### Finding the share of Ta replaced by Nb that gives TaCr2 (P6_3/mmc) a chosen formation energy

For TaCr2 (P6_3/mmc), the task is to find the share of Ta replaced by Nb at which the formation energy equals -0.08 eV/atom to within 0.01 eV/atom. The runs below are PBEsol calculations done in VASP. You may choose only among 0, 25, 50, 75 and 100 %, since no other settings can be run.

The first run, at 75 %, gives -0.04 eV/atom. The value is above the target. With only one run, the direction is not yet known, so we try 100 % next, which gives -0.02 eV/atom.

A straight line through the last two runs reaches the target at about 25 %. The nearest available setting is 25 %, which gives -0.08 eV/atom. With this result close enough to -0.08 eV/atom, the search ends after three runs.

For reference, the following table collects every run from this section in the order they were made.

```
share replaced (%)  formation energy (eV/atom)
75                                       -0.04
100                                      -0.02
25                                       -0.08
```